## Which share of In replaced by Ga gives KIn3 (Fm-3m) the right lattice parameter a

We want to find the share of In replaced by Ga at which KIn3 (Fm-3m) has a lattice parameter a of 7.0969 Å, give or take 0.0400 Å. To get there, we run PBEsol in GPAW. Keep in mind that the choices are 0, 33.3, 66.7 and 100 %. We can't do a run at any other setting.

Starting at 33.3 %, we get 7.4003 Å. That's too high, and from one run we can't tell which way to go, so we try 100 %. It gives 6.9972 Å. The target lies between the results at 33.3 % and 100 %, so we try 66.7 %, which sits between them. It gives 7.1927 Å. Neither 66.7 % nor 100 % gets within the tolerance of the target, even though 7.0969 Å falls between their results and there is no setting in between. Of the two, 66.7 % comes closest, at 7.1927 Å. Drawing a line between them, we'd expect to reach the target near 83 %.